Calculations with B3PW91 in VASP 6.6.1 were used to determine the pressure for which Zn3SeS2 (P6_3mc) reaches a band gap of 3.355 eV, within 0.020 eV. Before the calculations, the structures were relaxed with a different method, PBEsol. Calculations are available only at 0, 2, 4, 6 and 8 GPa, so the answer is limited to these settings.

A first calculation at 0 GPa yields 3.154 eV. With the first run at an extreme setting giving too low a value, there was only one way to go, and 4 GPa was run next, giving 3.368 eV. The target, 3.355 eV, is thus reached within the tolerance after two runs, and the search ends. Between the runs, an interpolation places the exact value of 3.355 eV at roughly 3.76 GPa.